## Search for a given bulk modulus among crystals with the zinc-blende structure

The question was which of 12 crystals with the zinc-blende structure had a bulk modulus of 45.38 GPa, within 6.00 GPa. The bulk modulus was calculated for one candidate at a time with MACE-MPA-0+D3(BJ) in MACE 0.3.16. Below, each candidate is listed with its mean nearest-neighbour distance, taken from earlier calculations.

<table>
<tr><th>candidate</th><th>mean nearest-neighbour distance (Å)</th></tr>
<tr><td>InP</td><td>2.564</td></tr>
<tr><td>GaSb</td><td>2.652</td></tr>
<tr><td>CdSe</td><td>2.659</td></tr>
<tr><td>ZnSe</td><td>2.457</td></tr>
<tr><td>InSb</td><td>2.826</td></tr>
<tr><td>AlN</td><td>1.896</td></tr>
<tr><td>CdO</td><td>2.213</td></tr>
<tr><td>BSb</td><td>2.280</td></tr>
<tr><td>GeC</td><td>1.989</td></tr>
<tr><td>AlSb</td><td>2.659</td></tr>
<tr><td>ZnO</td><td>1.992</td></tr>
<tr><td>BAs</td><td>2.066</td></tr>
</table>

Among crystals with the zinc-blende structure, a larger mean nearest-neighbour distance had mostly gone with a lower bulk modulus in earlier results. The choice was guided by this. The first candidate was AlSb, whose bulk modulus came out as 61.75 GPa. Too high. The search moved to a larger mean nearest-neighbour distance and chose InSb, at 2.826 Å, which gave 44.87 GPa. The crystal therefore met the requirement, and the search stopped here.